## Which of the crystals of three elements has the wanted heat capacity at 300 K?

Among 11 crystals of three elements, one with a heat capacity at 300 K of 22.54 J/(K·mol of atoms), within 0.30 J/(K·mol of atoms), is wanted. The calculations are done with PET-OMAD-S in UPET 0.3.1, candidate by candidate.

We start from the mean nearest-neighbour distance of each candidate, which earlier calculations have already provided:

| candidate | mean nearest-neighbour distance (Å) |
|---|---|
| NaScS2 (R-3m) | 2.641 |
| Mo3P2C (R32) | 2.338 |
| YPO4 (I4_1/amd) | 1.676 |
| Zr2VB6 (R-3m) | 1.990 |
| Ga2CdSe4 (I-4) | 2.454 |
| CuBS2 (I-42d) | 2.014 |
| MgZn3O4 (Pm-3m) | 2.128 |
| Li4BrCl3 (Pm-3m) | 2.583 |
| LiIn2Pd (Heusler) | 2.821 |
| TiTa2C3 (Immm) | 2.186 |
| KZnAs (P6_3/mmc) | 2.786 |

Earlier results for crystals of three elements show that those with a larger mean nearest-neighbour distance mostly have a higher heat capacity at 300 K. We use this to guide the choice of the next candidate.

1. The search starts with Li4BrCl3, which gives 24.63 J/(K·mol of atoms).
2. Too high. The next choice is Mo3P2C, with a smaller mean nearest-neighbour distance of 2.338 Å, and it yields 20.48 J/(K·mol of atoms).
3. From a linear estimate, a mean nearest-neighbour distance of about 2.460 Å should hit the target. Of the remaining crystals, Ga2CdSe4 is closest at 2.454 Å, and its result is 23.84 J/(K·mol of atoms).

The search ends without finding the crystal. As the rule guiding the search and the results so far suggest, its mean nearest-neighbour distance should be between 2.338 Å and 2.454 Å. No candidate that has not yet been tried lies in this interval. Of the crystals computed, Ga2CdSe4 gave the closest value, 23.84 J/(K·mol of atoms).